Search for a target elastic constant C11 among crystals that contain aluminium

The aim is to find which of 14 crystals that contain aluminium has an elastic constant C11 of 152.8 GPa, within 8.0 GPa. The elastic constant C11 is calculated for one candidate at a time with MACE-MPA-0 in MACE.

Values of formation energy from earlier calculations are available for all candidates and are given below.

```
candidate	structure	formation energy (eV/atom)
BaAl2P2	P6_3/mmc	-0.6581
ScNb3Al12	P4mm	-0.3650
Al2CuRu	P4mm	-0.5001
Al9CuAgIr	P4mm	-0.1478
AlGa2In2P5	R3m	-0.3563
Al6Cu2Ru	I4/mmm	-0.2499
AlGaHgO4	R3m	-1.7585
Al10CoMo	R-3	-0.1687
InAlSb2	P-4m2	-0.1388
MnAlFeNi	F-43m	-0.2926
Al2Ga6As7N	P3m1	-0.3184
Zr6AlSiC4	P-6m2	-0.7811
TiAl2Co	R3m	-0.1544
Al4GeSb2Te	I-42m	-0.1510
```

Previous results for crystals that contain aluminium show formation energy and elastic constant C11 varying in opposite directions in most cases, those with a higher formation energy having a lower elastic constant C11. This was used to direct the search.

ScNb3Al12 is calculated first and gives 197.9 GPa. To lower the result, a candidate with a higher formation energy is selected: InAlSb2 (-0.1388 eV/atom), giving 79.2 GPa. From the last two results, a linear estimate gives a formation energy of roughly -0.2791 eV/atom. The nearest remaining candidate, MnAlFeNi, has -0.2926 eV/atom and gives 199.7 GPa. By a straight line through the last two points, the target corresponds to a formation energy of about -0.2327 eV/atom. Al6Cu2Ru, with -0.2499 eV/atom, is the closest of the remaining crystals and gives 147.1 GPa. As the result lies within the tolerance, the search ended with this crystal.